# Screening crystals that contain scandium for a given density

Among 13 crystals that contain scandium, the search looks for a density of 8.7 g/cm³, allowing 0.1 g/cm³. Each candidate is calculated separately with PET-OMAD-S in UPET 0.3.1. For each candidate, the mean atomic mass is known in advance. The table lists it.

```
candidate  structure  mean atomic mass (u)
Lu2ScIn9       P-3m1                 119.0
Sc3Al       P6_3/mmc                  40.5
Sc5Ga3      P6_3/mcm                  54.2
Y3Sc2AlN6       P3m1                  39.0
YSc3In2N6       Amm2                  44.8
ScAlIn2N4       P4mm                  44.7
Sc5GaP6       P4/mmm                  40.0
Sc3HfN4        Pm-3m                  46.2
ScF3       ReO3 type                  25.5
MgSc2C2        P-3m1                  27.6
LaScP2        P4/mmm                  61.5
Sc3GaGe        Pm-3m                  55.4
ScSe       NiAs type                  62.0
```

The search is guided by earlier results for crystals that contain scandium, in which a higher mean atomic mass mostly came with a higher density. First, Sc3HfN4 is calculated. Result: 6.9 g/cm³. Below target, so the next candidate is ScSe, with a higher mean atomic mass of 62.0 u. It gives 5.2 g/cm³. The result for ScSe runs against the expected trend. The mean atomic mass does not fully determine the outcome. Further candidates follow. Since the value is below the target, the search moves to a higher mean atomic mass. Lu2ScIn9, at 119.0 u, yields 8.7 g/cm³. The crystal meets the criterion, so no further candidate is needed. Total: three runs.